The task is to find, among 13 crystals that contain barium, a crystal whose bulk modulus is 86.43 GPa, within 3.00 GPa. Each candidate is calculated in turn with PET-OMat-S as implemented in UPET.

The mean nearest-neighbour distance of each candidate is known from earlier calculations and is listed in the following table.

\begin{tabular}{lrr}
\hline
candidate & structure & mean nearest-neighbour distance (Å) \\
\hline
Ba2Mg3Zr2Co2 & P2/m & 2.8301 \\
Ba2MnWO6 & Fm-3m & 2.1828 \\
CsBaI3 & cubic perovskite & 3.6768 \\
BaMoS3 & P6\_3/mmc & 2.6418 \\
BaSrPt2AsP & P-3m1 & 2.7587 \\
BaCaWMoO8 & I-4 & 1.9420 \\
BaZn4Pb7S12 & Pm & 2.5423 \\
BaPd2Bi2 & P4/mmm & 2.9891 \\
Ba2Ca2HgPd3O8 & P4/mmm & 2.1899 \\
BaClF & P4/nmm & 2.8772 \\
BaCa2S3 & P-3m1 & 2.9468 \\
Ba3Mn4PbO12 & P-3m1 & 2.1236 \\
Ba3Te2Se & P3m1 & 3.4577 \\
\hline
\end{tabular}

Among crystals that contain barium, a larger mean nearest-neighbour distance has mostly gone together with a lower bulk modulus in earlier results, and the choice of candidates is guided by this.

We start with BaClF, which gives 40.41 GPa.

With the result below the target, we continue with Ba3Mn4PbO12, whose mean nearest-neighbour distance is smaller at 2.1236 Å. It gives 108.56 GPa.

The last two results define a straight line that reaches the target at a mean nearest-neighbour distance of about 2.3683 Å. The nearest candidate still available is BaZn4Pb7S12, with 2.5423 Å, and its result is 29.26 GPa.

From the last two results, a linear estimate suggests a mean nearest-neighbour distance of about 2.2404 Å. We therefore calculate Ba2Ca2HgPd3O8, whose mean nearest-neighbour distance of 2.1899 Å is the closest left, and obtain 85.32 GPa.

With this result, the crystal sought has been found, after four runs in total.